# Finding a crystal among crystals that contain iron that has the wanted density

The aim is to find, among 13 crystals that contain iron, one with a density of 9.94 g/cm³, within 0.20 g/cm³. We calculate the density for one candidate at a time with PBEsol in GPAW.

For each candidate, the mean atomic mass is already available:

```
candidate      structure  mean atomic mass (u)
VFeSb       half-Heusler                 76.18
VFeAs2             P-3m1                 64.16
Fe9Ni2Pt          P4/mmm                 67.92
ZrFe2Ge2          I4/mmm                 69.63
Al3GaFe2              C2                 43.73
FeS2                Pnnm                 39.99
Fe3Co               Pmm2                 56.62
Fe5Co3Pt2         P4/mmm                 84.62
FeMoSi2             P2_1                 51.99
LaFeGe             P-62m                 89.13
FePd           CsCl type                 81.13
CaFePbBiO6         F-43m                 60.81
FeNiSn2           P6/mmm                 87.99
```

The choice is guided by earlier results for crystals that contain iron, where the density is mostly higher when the mean atomic mass is higher. We start with Al3GaFe2, which gives 5.71 g/cm³. Too low. We move to a higher mean atomic mass and try FePd (81.13 u), which gives 9.92 g/cm³. So this is the crystal we were looking for.